At which biaxial strain in the (010) plane does the band gap of NaHO (P2_1/m) reach 2.93 eV? We allow a tolerance of 0.01 eV and find the answer with PBE calculations in CP2K. The crystal structures used here were relaxed beforehand with a different method, PBEsol. We cannot choose any setting we like here. The only ones we can run are 0, +0.75, +1.5 and +2.25 %.

The search starts at +1.5 %, where the result is 3.00 eV.

This is too high. From one run alone we cannot tell which way to move, so a second run is made at +2.25 %. It gives 2.94 eV. This is close enough to the target of 2.93 eV, so the search ends after two runs.